The task is to find, among 13 sheets that contain sulfur, a crystal with an electron affinity of 3.66 eV, give or take 0.08 eV. We compute the candidates one by one with PBEsol in Quantum ESPRESSO.

Earlier calculations give the band gap of each candidate. They are listed below.

```
candidate	band gap (eV)
GeSnSe2S2	0.4
ZrHf2SeS5	1.0
PbSO4	3.9
CrPS4	0.6
HfPt2SnS8	1.0
AlS	2.0
BiSBr	1.6
HfS3	1.0
Cu2WS4	1.6
Bi2S2O	1.9
SnPHS3	2.1
Zr3TiSe4S4	0.1
GeSnBi4S8	0.5
```

Among sheets that contain sulfur, band gap and electron affinity mostly move in opposite directions: a larger band gap tends to mean a smaller electron affinity. This guides our choice. The search begins with Cu2WS4. The result is 4.07 eV. Too high. Next is SnPHS3, whose band gap is larger, at 2.1 eV. The result is 3.70 eV. The result meets the target of 3.66 eV, so this is our crystal.